Finding the biaxial strain in the (001) plane that gives NiPt3Si2Ge2 (Pm) a desired strain normal to the plane

For NiPt3Si2Ge2 (Pm), we searched for the biaxial strain in the (001) plane that brings the strain normal to the plane to 2.5 %, allowing a deviation of 0.3 %, using PBE as implemented in GPAW. Runs are available at -2.4, -1.2, +1.2 and +2.4 % and at no other settings.

The first run, at +2.4 %, gives -2.4 %. The value so far is too low. Since a crystal that is stretched in a plane usually gets thinner across it, the next run moved to -1.2 %, which gave 1.3 %.

From a straight line through the last pair of results, the target should be reached near -2.4 %. The nearest setting available to us is -2.4 %, and it yields 2.7 %. This is within the tolerance of the target value, so the search ends here after three runs.